## Screening crystals of space group Ibam by density

The task is to find, among 13 crystals of space group Ibam, a crystal with a density of 4.04 g/cm³, to within 0.20 g/cm³. Each candidate is calculated separately with MACE-MPA-0 in MACE 0.3.16. The mean atomic mass needs no new calculation. Its values for all candidates are:

| candidate | mean atomic mass (u) |
|---|---|
| Na3LiO2 | 18 |
| Na3AlP2 | 26 |
| Na2ZnS2 | 35 |
| K2MnS2 | 39 |
| Mo | 96 |
| Cs2MnTe2 | 115 |
| Cs2SiAs2 | 89 |
| Sr2SCl2 | 56 |
| Na2ZnSe2 | 54 |
| ZnSnO3 | 46 |
| Na2ZnO2 | 29 |
| Sr2SBr2 | 73 |
| NaAlHg2As2 | 100 |

Earlier results for crystals of space group Ibam suggest a rule. Those with a higher mean atomic mass mostly show a higher density, and this steers the choice.

The search begins with Na2ZnS2, which gives 2.70 g/cm³. The result falls short of the target. We pick a crystal with a higher mean atomic mass, Na2ZnSe2 at 54 u, and obtain 3.65 g/cm³. The last two results, joined by a straight line, point to a mean atomic mass near 62 u. Running Sr2SCl2, whose mean atomic mass of 56 u is the nearest among those left, gives 2.67 g/cm³. The result for Sr2SCl2 moved away from the target, against the rule of thumb. The mean atomic mass is therefore not all that counts, and the search goes on. We need a higher value and therefore a higher mean atomic mass. The next candidate, Sr2SBr2 (73 u), yields 3.31 g/cm³. Drawing a straight line through the last two results gives a mean atomic mass of about 92 u for the target. Next, then, is Cs2SiAs2 (89 u), with 4.12 g/cm³. This crystal is the one that was looked for, and the search ends.